**Identifying which of the crystals of space group Im-3m meets a set maximum atomic spin moment**

Calculations with PBEsol in SIESTA were run on one candidate at a time to find which of 9 crystals of space group Im-3m had a maximum atomic spin moment of 1.51 μB, within 0.06 μB.

Values of density of states near the Fermi level for each candidate, taken from earlier calculations, were as follows.

| candidate | DOS within 0.2 eV of the Fermi level (states/eV per atom) |
|---|---|
| Co7Ru | 1.49 |
| Fe5Pt3 | 1.32 |
| CoW7 | 0.70 |
| Ni7Ru | 1.76 |
| Fe7Co | 0.78 |
| CoRu7 | 1.86 |
| Fe5Co3 | 0.41 |
| Cu3Ru5 | 1.46 |
| Fe7Ru | 0.95 |

Among crystals of space group Im-3m, a higher density of states near the Fermi level had mostly gone with a smaller maximum atomic spin moment in earlier results, and the choice was guided by this.

The first calculation, for Fe5Co3, gave 2.67 μB.

The result was above the target, so the next candidate had a higher density of states near the Fermi level. This was Fe5Pt3 (1.32 states/eV per atom), which gave 2.91 μB.

Against the rule of thumb, the value for Fe5Pt3 lay further from the target, so density of states near the Fermi level was not all that counted. More candidates followed. Being too high, the value called for a crystal with a higher density of states near the Fermi level. CoRu7, at 1.86 states/eV per atom, was chosen and gave 1.54 μB.

With a result within the tolerance around the target of 1.51 μB, this crystal was taken as the match after three runs.